Which of 10 crystals of space group I-42d reaches a volume per atom of 32.72 Å³, within 0.40 Å³? Candidates are calculated one after another with PBEsol in GPAW. Candidates and their mean atomic mass, known beforehand:

```
candidate,mean atomic mass (u)
AgInTe2,119
Mg2SnO4,33
In2SbAs,107
SnS2,61
TlCuSe2,106
InAlSb2,96
SiS2,31
Cd2SeS,84
KInSe2,78
GaAgSe2,84
```

Among crystals of space group I-42d, a higher mean atomic mass has mostly gone with a larger volume per atom in earlier results. The search uses this to choose candidates. InAlSb2 is calculated first and gives 31.49 Å³. To raise the value, TlCuSe2 (mean atomic mass 106 u, so higher) is tried: 25.13 Å³. TlCuSe2 does not follow the rule of thumb. Its result moved away from the target, so mean atomic mass alone does not decide. AgInTe2 follows, chosen for its higher mean atomic mass of 119 u. Result: 32.76 Å³. With this result inside the tolerance, this crystal is the answer. The search ends.